# Finding the strain along [100] under uniaxial stress that gives ZrHfSe4 (P2_1/m) a chosen volume per atom

The question here is at which strain along [100] under uniaxial stress the volume per atom of ZrHfSe4 (P2_1/m) reaches 23.44 Å³, within 0.01 Å³. I answered it with PBE calculations in GPAW. The calculations can only be done at -3, -2, -1 and 0 %.

The first run, at 0 %, gives 23.54 Å³. So far the result is too high. Since stretching a crystal usually gives it more volume, the next setting should be -2 %. The run with -2 % gives 23.35 Å³. A straight line through the last two runs reaches the target at about -1.1 %. The nearest available setting is -1 %. It gives 23.44 Å³. The result matches 23.44 Å³ within the tolerance. So the search stops after three runs.

Here are all the runs in the order they were carried out.

| strain (%) | volume per atom (Å³) |
|---|---|
| 0 | 23.54 |
| -2 | 23.35 |
| -1 | 23.44 |